Search among films with (100) faces for a set ionisation energy

Which of these 11 films with (100) faces has an ionisation energy of 5.08 eV, within 0.10 eV? We calculate the ionisation energy one candidate at a time, using PBE in CP2K. All geometries come from a prior relaxation with PBEsol.

The table lists the band gap for each candidate, from earlier calculations.

```
candidate,crystal structure,film,band gap (eV)
Sc2GeTe2Se2(100),Imm2,8.4 Å,0.49
LaNbSi2O8(100),I-4m2,10.3 Å,2.43
LiGeBO4(100),I-4,11.3 Å,3.46
CdPbSe2(100),Pmn2_1,4.0 Å,1.03
ScGaO3(100),C2/m,12.5 Å,3.58
Zn2TeSe(100),Pmn2_1,6.2 Å,2.24
LiCuS2(100),Pnnm,11.7 Å,0.70
ScInN2(100),C2/m,20.6 Å,1.58
SrBrF(100),P4/nmm,10.5 Å,4.32
SiSn(100),Pmma,"4.2 Å, H-capped",0.30
ZrHfO4(100),I-4m2,6.0 Å,3.68
```

For films with (100) faces, earlier results show a trend: those with a larger band gap mostly have a higher ionisation energy. The search uses this.

Start: Sc2GeTe2Se2(100), with an ionisation energy of 4.60 eV.

Too low, so we look for a larger band gap. CdPbSe2(100) has 1.03 eV. It gives 5.15 eV.

This is the crystal in question, and the search is done.